## Finding the pressure that sets the volume per atom of ScInSeO2 (P2/m)

We look for the pressure at which ScInSeO2 (P2/m) has a volume per atom of 14.609 Å³. A deviation of up to 0.100 Å³ is accepted. Each run is a PET-OMAD-S calculation with UPET. Runs are only possible at 0, 5, 10, 15 and 20 GPa.

The search begins at 0 GPa, with a result of 16.615 Å³. So far the result is too high. From physics, pressure lowers the volume per atom. The next setting is chosen on the side this points to. 10 GPa gives 15.070 Å³. The last two runs suggest, by a straight line, a setting of about 13.0 GPa. The closest we can use is 15 GPa. It gives 14.546 Å³. That is within the tolerance of the target. The search ends here.